## Screening of crystals that contain chromium for a chosen transverse speed of sound

Calculations with PET-OMat-S (UPET) were run on one candidate after the other to find which of 12 crystals that contain chromium has a transverse speed of sound of 3.507 km/s, with a tolerance of 0.070 km/s.

For reference, the table below lists the mean nearest-neighbour distance of all candidates, taken from earlier calculations.

| candidate | structure | mean nearest-neighbour distance (Å) |
|---|---|---|
| TaCrN2 | Imm2 | 2.122 |
| NbCr2AlS6 | R3 | 2.395 |
| CrMoC2 | R-3m | 2.099 |
| VCr4N5 | R-3m | 2.046 |
| Ti2CrN3 | Immm | 2.080 |
| NbCrAlC | P6_3mc | 2.215 |
| Zr2CrCN2 | P-3m1 | 2.220 |
| Hf3Ti2CrN6 | Pm | 2.152 |
| ZrCrN2 | P4/mmm | 2.198 |
| Nb3CrC2N2 | Cm | 2.146 |
| CrRh10W | Cm | 2.660 |
| CaZnCr4S8 | F-43m | 2.415 |

The choice of candidates was guided by earlier results for crystals that contain chromium, in which those with a larger mean nearest-neighbour distance mostly show a lower transverse speed of sound.

To begin, CrMoC2 is taken, giving a transverse speed of sound of 4.242 km/s. Too high. A crystal with a larger mean nearest-neighbour distance is chosen, Zr2CrCN2 (2.220 Å), and gives 4.784 km/s. The result for Zr2CrCN2 moved away from the target, contrary to the rule of thumb, so the mean nearest-neighbour distance is evidently not all that counts. As the value is above the target, CaZnCr4S8 is chosen next for its larger mean nearest-neighbour distance of 2.415 Å, and it gives 2.371 km/s. The linear estimate based on the last two results is a mean nearest-neighbour distance of about 2.323 Å. Of the candidates not yet calculated, NbCr2AlS6 (2.395 Å) lies nearest and yields 3.515 km/s. Hence this crystal is the one being looked for, and no further candidates need to be examined.